### Selecting from crystals that contain hafnium on the basis of linear thermal expansion coefficient at 300 K

Here 12 crystals that contain hafnium are searched for a linear thermal expansion coefficient at 300 K of 4.4 ×10⁻⁶/K, within 0.2 ×10⁻⁶/K, with one candidate at a time calculated by PBEsol in Quantum ESPRESSO 7.5.

For each candidate, earlier calculations give the formation energy shown in the table.

| candidate | structure | formation energy (eV/atom) |
|---|---|---|
| HfZn3 | Cu3Au type | -0.20 |
| HfPtSi | half-Heusler | -1.04 |
| Hf2VB6 | R-3m | -0.92 |
| HfPd2 | I4/mmm | -0.82 |
| ZrHf3N4 | Pm-3m | -1.95 |
| HfGeO4 | I4_1/a | -2.73 |
| ZrHfB2 | P4/mmm | -0.41 |
| Hf3NbC4 | Pm-3m | -0.94 |
| HfSO | P2_13 | -2.68 |
| HfO2 | rutile | -3.58 |
| ZrHf2C2N | I4mm | -1.35 |
| Zr2HfCN2 | I4/mmm | -1.68 |

The choice is guided by earlier results for crystals that contain hafnium: in these, a higher formation energy mostly comes with a larger linear thermal expansion coefficient at 300 K. First comes HfPtSi, with a linear thermal expansion coefficient at 300 K of 6.2 ×10⁻⁶/K. Since the result is too high, the next candidate has a lower formation energy. This is Zr2HfCN2, at -1.68 eV/atom, and it gives 5.7 ×10⁻⁶/K. On a straight line through the two latest results, the target lies near a formation energy of -3.34 eV/atom. Among the remaining candidates, HfO2 (-3.58 eV/atom) is closest and yields 2.6 ×10⁻⁶/K. By a linear estimate from the last two results, the target corresponds to a formation energy of about -2.48 eV/atom. The closest remaining candidate, HfSO at -2.68 eV/atom, gives 5.1 ×10⁻⁶/K. Linear estimation from the last two results suggests a formation energy of about -2.93 eV/atom. Nearest among those left is HfGeO4, with -2.73 eV/atom, which gives 4.4 ×10⁻⁶/K. The crystal thus meets the target within the tolerance, and the search ended.